Among 13 crystals that contain phosphorus, which one has a band gap of 0.282 eV, within 0.050 eV? We calculate the band gap one candidate at a time with N12 in VASP. The earlier calculations give us the formation energy of every candidate, as the table shows:

| candidate | structure | formation energy (eV/atom) |
|---|---|---|
| Zn2Sn2As3P | C2 | -0.1645 |
| Zn2Pb2As3P | C2 | 0.0461 |
| ZnSnP2 | I-42d | -0.1972 |
| In6Sb3PN2 | Cm | 0.3108 |
| LiIn3P2Te2 | P-4m2 | -0.3328 |
| ZnSnSbP | Cc | -0.0830 |
| NaIn3P2Te2 | P-4m2 | -0.3032 |
| In6Sb3As2P | Cm | -0.0726 |
| Al3As2P | Imm2 | -0.3871 |
| In3AuP2Te2 | P-4m2 | -0.1469 |
| Ga2In2AsP3 | Pmm2 | -0.2681 |
| Zn2Si2As3P | C2 | -0.1968 |
| In6Bi2Sb3P | Cm | 0.0233 |

Earlier results for crystals that contain phosphorus show that a higher formation energy mostly goes with a smaller band gap, and we use that to pick the next candidate. We start with In3AuP2Te2, and its band gap comes out as 0.000 eV. We're below the target, so we pick Ga2In2AsP3, whose formation energy of -0.2681 eV/atom is lower. That gives 0.843 eV. A straight line through the last two results puts the target at a formation energy of about -0.1874 eV/atom. Among the candidates left, Zn2Si2As3P comes nearest with -0.1968 eV/atom, and it gives 1.256 eV. The result for Zn2Si2As3P moved away from the target, against the rule of thumb, so the formation energy isn't the whole story. Still, the search goes on. We're above the target, so we pick Zn2Sn2As3P, whose formation energy of -0.1645 eV/atom is higher. That gives 0.234 eV. This is the one we wanted, and the search ends after four runs.